## Selecting from crystals that contain copper by band gap

Among 11 crystals that contain copper, we look for one whose band gap equals 1.50 eV to within 0.10 eV. The band gap is calculated with HSE06 in VASP, one candidate after another.

Earlier calculations provide the volume per atom for each of the candidates, and we collect these values in the table that follows.

```
candidate,structure,volume per atom (Å³)
Y2CuAgO4,P-3m1,15.9
Cu2HgSnTe4,Fmm2,30.4
Ga6Cu2As3PTe4,Fmm2,24.7
ZnCuAgSnS4,I-4,21.6
HfCdCu2S4,I-42m,21.5
CdCu2GeSe2S2,C2,21.7
Sc2CuAgO4,P-6m2,13.4
Al2Cu,I4/mcm,14.8
CaCu2O2,I4_1/amd,13.4
CdCu2GeS4,Aem2,20.2
Cu2HgSnSe4,I-42m,24.9
```

Our choice is guided by earlier results for crystals that contain copper, in which a larger volume per atom mostly went along with a smaller band gap. Beginning with CdCu2GeSe2S2, we find a band gap of 1.30 eV. To raise the result, a candidate with a smaller volume per atom is selected: CdCu2GeS4 (20.2 Å³), giving 1.46 eV. With this result inside the tolerance, we have found the crystal we were looking for.